The question is which of 15 crystals of three elements reaches an estimated Vickers hardness of 3.4 GPa, within 0.8 GPa. Candidates are calculated one after another using r2SCAN in VASP 6.6.1.

Earlier calculations give the bulk modulus of every candidate:

```
candidate  structure  bulk modulus (GPa)
SiSn2N4       spinel               229.6
Al3AsP2         Imm2                86.1
Al2GaSb3       I-4m2                55.2
Al2GaP3        I-4m2                90.0
Al3InN4        P-43m               191.3
In4Sb3P        P-4m2                48.2
B4AsP3         P-43m               163.2
Si6GeSn          R3m                84.5
AlIn2Sb3       I-4m2                49.3
AlBN2           P3m1               261.1
In4SbP3         Amm2                59.8
AlB2As3         P3m1               105.4
GaAlSb2         P3m1                54.6
Al4AsP3        I-42m                87.3
Ga4SbP3       P6_3mc                76.7
```

The choice follows earlier results for crystals of three elements: those with a higher bulk modulus mostly have a higher estimated Vickers hardness as well.

First candidate: Al2GaSb3, with an estimated Vickers hardness of 5.0 GPa. The value lies above the target. A lower bulk modulus is called for, and In4Sb3P, at 48.2 GPa, gives 3.7 GPa. The search ends here, with this crystal as the answer.